We look for the strain along [100] under uniaxial stress that brings the uniaxial stress of W2Mo3 (C2/m) to 5.74 GPa within 0.60 GPa, calculating with PBEsol in GPAW. Within this protocol, a run can be made at each of -1.5, -0.75, +0.75 and +1.5 %, and at no setting outside this list.

Starting at -0.75 %, the result is -3.04 GPa. Because more stretching needs more tensile stress, a result that is too low tells us which side to search next. The protocol takes +1.5 % and obtains 5.80 GPa. This value satisfies the tolerance, so the protocol stops at this point. Interpolation between the calculated points suggests that 5.74 GPa is met exactly at about +1.485 %.